This section describes how I searched 13 crystals of three elements for an effective electron mass of 0.26 mₑ (within 0.03 mₑ), computing the effective electron mass for each candidate in turn with r2SCAN in VASP.

Each candidate's band gap was already available from earlier calculations. I list them here.

| candidate | structure | band gap (eV) |
|---|---|---|
| AlGa4As5 | R3m | 1.1 |
| Mg4CBr4 | I4/mmm | 1.5 |
| Zn2BeS3 | R3m | 3.4 |
| ScB3N4 | P-43m | 3.3 |
| SiSn5N8 | Pm | 0.9 |
| MgZn2O3 | Cm | 2.0 |
| Al2GaSb3 | Imm2 | 1.1 |
| LiYO2 | P6_3/mmc | 3.9 |
| Te6Br2O11 | Cmcm | 3.0 |
| K6Si2O7 | P2_1/c | 4.3 |
| ZrSi3O8 | C2/m | 3.6 |
| NaSbF6 | Fm-3m | 6.1 |
| Ga3B2N5 | I-4m2 | 3.4 |

For crystals of three elements, earlier calculations show that the effective electron mass mostly rises with the band gap: a larger band gap usually comes with a larger effective electron mass. This guided my choice.

For the first candidate, Al2GaSb3, the calculation gives 0.17 mₑ.

The value is below the target. Moving to a larger band gap, I calculated MgZn2O3, whose band gap is 2.0 eV, and found 0.26 mₑ.

That is within the tolerance of the target, and I stopped the search at this crystal.